# Which biaxial strain in the (100) plane gives AlCuTe2 (I-42d) the wanted maximum zone-centre phonon frequency without LO shift

For AlCuTe2 (I-42d), we look for the biaxial strain in the (100) plane at which the maximum zone-centre phonon frequency without LO shift equals 327 cm⁻¹ to within 1 cm⁻¹. Each run uses r2SCAN in the unnamed plane-wave code. The available runs cover -3, -1.5, 0, +1.5 and +3 % and no other settings.

A first run at 0 % yields 319 cm⁻¹.

This is too low, and one run does not show which way to go. A second run at -3 % gives 327 cm⁻¹. With this, the target is met and the search is complete.